At which share of Al replaced by Ga does the lattice parameter c of ThAlRh (P-62m) reach 4.1415 Å, within 0.0030 Å? Calculations with r2SCAN in the unnamed plane-wave code answer this. Runs are available only at 0, 33.3, 66.7 and 100 %.

A first calculation at 0 % yields 4.1584 Å.

With the first run at an extreme setting and its value too high, the search can only continue to one side. 33.3 % gives 4.1426 Å.

After two runs, 33.3 % gives 4.1426 Å, which meets the target.